From a pool of 12 crystals of space group Pm that contain sulfur, one candidate at a time is calculated with PET-OMat-S+D3(BJ) in UPET, with the goal of finding a volume per atom of 22.1 Å³ to within 0.5 Å³. Each candidate is listed below together with its mean atomic mass, which is known beforehand.

```
candidate     mean atomic mass (u)
SiSnSe2S2                     61.5
NbBiSe2S2                     87.3
Bi2Sb2TeSe4S                 113.7
ScTaS6                        52.3
TaInSe2S2                     86.3
Zn4Te2SeS                     78.5
Mn3HgSeS3                     67.6
Cd4Te2SeS                    102.0
Hg4Te2SeS                    146.1
ZrHfS6                        57.8
W4Se3S5                       94.4
ZrSnSe2S2                     72.0
```

The choice of candidates is guided by the observation, from earlier results for crystals of space group Pm that contain sulfur, that a higher mean atomic mass tends to coincide with a larger volume per atom.

We begin with Bi2Sb2TeSe4S, for which the volume per atom is 27.9 Å³. As this exceeds the target, a crystal with a lower mean atomic mass is chosen next: Zn4Te2SeS, with 78.5 u, which gives 24.6 Å³. The result is above the target, so SiSnSe2S2, with a lower mean atomic mass of 61.5 u, is calculated next and gives 22.3 Å³. This crystal therefore meets the criterion of 22.1 Å³, and the search concludes after three runs.